## Determination of the pressure that gave Si7Ge8Sn (P-4m2) the wanted mean nearest-neighbour distance

Calculations with PBEsol in VASP were run to find the pressure that brought the mean nearest-neighbour distance of Si7Ge8Sn (P-4m2) to 2.40 Å within 0.01 Å. The calculations could be set up at 0, 2, 4 and 6 GPa and at no other settings.

Run one was done at 6 GPa and gave 2.36 Å. The last result was too low. The next setting, 2 GPa, was chosen on the side indicated by the fact that pressure usually brings the atoms closer together. It gave 2.40 Å. The tolerance was met, and the search ended here.